The strain along [100] under uniaxial stress is sought at which the density of TiTaVWC2 (Pm) reaches 10.69 g/cm³, within 0.01 g/cm³. This is answered by calculations with PBE in GPAW. The runs are limited to 0, +0.75, +1.5 and +2.25 %.

The first run is made at +1.5 %. It gives 10.60 g/cm³. +0.75 % is chosen next. The reason is that the current value is too low and stretching a crystal usually lowers its density. The run at +0.75 % gives 10.65 g/cm³. The target is placed at about +0.15 % by a straight line through the last two runs. The run at 0 %, the nearest setting, gives 10.69 g/cm³. This is within the tolerance, and the search ends.